Screening crystals of space group Pm for a target transverse speed of sound

This study searches among 15 crystals of space group Pm for one with a transverse speed of sound of 1.78 km/s, to within 0.04 km/s, calculating candidates one by one with PET-OMat-S in UPET 0.3.1.

The table below gives the volume per atom of each candidate, taken from earlier calculations.

```json
[
  {"candidate": "MgZnCd2S4", "volume per atom (Å³)": 23.9},
  {"candidate": "In2B2AsP3", "volume per atom (Å³)": 18.6},
  {"candidate": "Sc3GaIn2N6", "volume per atom (Å³)": 11.8},
  {"candidate": "Ge2SnN4", "volume per atom (Å³)": 14.0},
  {"candidate": "Sc2TaNbRu4Si4", "volume per atom (Å³)": 15.5},
  {"candidate": "Mg2BeCd2HgS6", "volume per atom (Å³)": 23.0},
  {"candidate": "MnFe9PdPt", "volume per atom (Å³)": 12.4},
  {"candidate": "PdPtSi2", "volume per atom (Å³)": 15.2},
  {"candidate": "CoNi2PdPt", "volume per atom (Å³)": 12.9},
  {"candidate": "Nb2Mo2Se3S3", "volume per atom (Å³)": 18.8},
  {"candidate": "Ni2Pt2SiGe3", "volume per atom (Å³)": 14.8},
  {"candidate": "Pd2Ru2Si3Ge", "volume per atom (Å³)": 14.7},
  {"candidate": "TiAl4CoNi2", "volume per atom (Å³)": 14.2},
  {"candidate": "HfNiRu2Si4", "volume per atom (Å³)": 14.5},
  {"candidate": "Ga4TeSeS2", "volume per atom (Å³)": 27.1}
]
```

Among crystals of space group Pm, a larger volume per atom has mostly gone together with a lower transverse speed of sound in earlier results, and the search uses this as a guide.

The first calculation, for Mg2BeCd2HgS6, yields a transverse speed of sound of 2.21 km/s. To bring the value down toward the target, we move to a larger volume per atom with Ga4TeSeS2, whose volume per atom is 27.1 Å³. Its result is 1.77 km/s. That value is close enough to the target of 1.78 km/s, so this crystal is the one sought.